Among films that contain strontium, one crystal with the wanted minimum direct gap

The aim is to find, among 15 films that contain strontium, one with a minimum direct gap of 2.57 eV within 0.10 eV. Candidates are calculated one at a time with PBEsol in the unnamed code. Earlier calculations give the mean nearest-neighbour distance of each candidate, listed below.

```
candidate          crystal structure                     film  mean nearest-neighbour distance (Å)
SrTa2O6(11-20)                 P-31m                   10.6 Å                               1.9727
SrSO3(010)                    P2_1/m                   15.7 Å                               1.7403
Sr2HfSiO6(110)                 Fm-3m                   10.9 Å                               1.9634
SrW2O6(010)                     C2/m                   17.6 Å                               1.9416
SrCaSbI(110)                  P4/mmm                    9.9 Å                               3.1637
SrBiClO2(100)                   Cmcm                    5.7 Å                               2.3592
Sr2ZnCu2S2O2(100)             I4/mmm                    7.9 Å                               2.2207
SrCu2SiS4(100)                 I-42m                    6.1 Å                               2.2859
Ba6Sr5Ca4S15(100)                  –  11 Å, Ca at the surface                               2.8976
SrCuAs(11-20)               P6_3/mmc                    8.4 Å                               2.5654
BaSrCa2Sb2O(100)                I4mm                    9.6 Å                               2.7165
SrBiIO2(100)                    Cmcm                    5.9 Å                               2.4338
Sr2MgB2O6(100)                  C2/m                    7.9 Å                               1.6519
Sr5TeSe4(001)                   I4/m                    9.4 Å                               3.0770
SrCaO4(100)                     I422                   12.1 Å                               1.8139
```

Earlier results for films that contain strontium show that those with a larger mean nearest-neighbour distance mostly have a smaller minimum direct gap. This guides the choice of candidates.

The first candidate is Sr2ZnCu2S2O2(100), whose minimum direct gap comes out as 0.82 eV. The value lies below the target. The next candidate has a smaller mean nearest-neighbour distance: Sr2MgB2O6(100), at 1.6519 Å, which gives 3.40 eV. A linear estimate places the target at a mean nearest-neighbour distance of about 1.8349 Å. Among the remaining candidates, SrCaO4(100) is nearest with 1.8139 Å, and its result is 2.51 eV. This matches the target of 2.57 eV within the tolerance, so the search is complete.